Choosing the thickness of a film with (100) faces that gives WMoSi4 (Cmmm) a wanted density of states near the Fermi level

The question is at which thickness of a film with (100) faces the density of states near the Fermi level of WMoSi4 (Cmmm) reaches 0.356 states/eV per atom, within 0.010 states/eV per atom. Calculations with r2SCAN in the unnamed code answer it. We can run calculations at the following settings only: 4.6, 6.8, 9.1 and 11.4 Å.

The first setting tried is 6.8 Å. The calculation gives 0.567 states/eV per atom.

The first value lies above the target. One run cannot tell which way to move. A second run at 4.6 Å gives 0.618 states/eV per atom.

The last step went in the wrong direction. A run on the other side, at 9.1 Å, gives 0.402 states/eV per atom.

The direction was right, but the step was too short. We go further, to 11.4 Å. This gives 0.362 states/eV per atom.

The result falls inside the tolerance. The search is complete.

The following table collects every run described so far. The rows follow the order of the calculations.

```
thickness (Å)  DOS within 0.2 eV of the Fermi level (states/eV per atom)
6.8                                                                0.567
4.6                                                                0.618
9.1                                                                0.402
11.4                                                               0.362
```